The task in this entry is to find the biaxial strain in the (010) plane at which the volume per atom of TiTa5Ru6 (P2/m) comes to 15.52 Å³, with a tolerance of 0.02 Å³. I use MACE-MPA-0 in MACE. I can only run calculations at the following settings: -3, -2, -1 and 0 %.

Beginning with 0 %, I get 15.81 Å³.

Because stretching a crystal usually gives it more volume, a value that is too high tells me which side to search. I choose -2 % and obtain 15.52 Å³. The result falls inside the tolerance, and I stop the search at this point.